Goal: a lattice parameter c of 5.6300 Å (tolerance 0.0080 Å) for Pd2Ge (P6_3/mmc), by adjusting the pressure. Method: PET-OMat-S in UPET 0.3.1. Calculations can be carried out at 0, 2.5, 5, 7.5 and 10 GPa and at no other setting.

The first run, at 0 GPa, gave 5.7232 Å. The value so far is too high. Since pressure usually shortens the lattice parameters, I moved to 5 GPa, which gave 5.6306 Å. The result lies within the tolerance of the target, so no further runs are needed.